Candidates for a target formation energy among crystals that contain scandium

Candidates: 12 crystals that contain scandium. The formation energy of each is calculated in turn with SevenNet-0 in SevenNet until one reaches -0.61 eV/atom within 0.10 eV/atom.

For each candidate, mean nearest-neighbour distance is already available from earlier calculations:

| candidate | mean nearest-neighbour distance (Å) |
|---|---|
| Sc3AlO6 (R3) | 1.9927 |
| ScAlN2 (Cm) | 2.0581 |
| ScTiAl2O6 (R3) | 1.9260 |
| Sc2O3 (P-3m1) | 2.1139 |
| Sc3AlIn2N6 (Cm) | 2.1969 |
| Sc4N3F3 (C2) | 2.0910 |
| Sc2GaIn3N6 (P4mm) | 2.2334 |
| Sc2Pt3Si2 (Pbam) | 2.5477 |
| YSc3In4O12 (R3) | 2.1232 |
| Sc3InN4 (C2/m) | 2.2535 |
| LiSc2Rh (Heusler) | 2.8477 |
| ScHf2C3 (P-3m1) | 2.3134 |

Among crystals that contain scandium, mean nearest-neighbour distance and formation energy mostly rise together in earlier results: a larger mean nearest-neighbour distance goes with a higher formation energy. The search uses this.

Sc4N3F3 is calculated first. Its formation energy is -2.53 eV/atom. Since the value falls short of the target, Sc2Pt3Si2 is chosen next for its larger mean nearest-neighbour distance of 2.5477 Å. Result: -1.20 eV/atom. From a straight line through the two latest results, the target corresponds to a mean nearest-neighbour distance of about 2.7503 Å. The next candidate is LiSc2Rh, at 2.8477 Å, with a result of -0.56 eV/atom. This crystal meets the target of -0.61 eV/atom within tolerance. The search ends after three runs.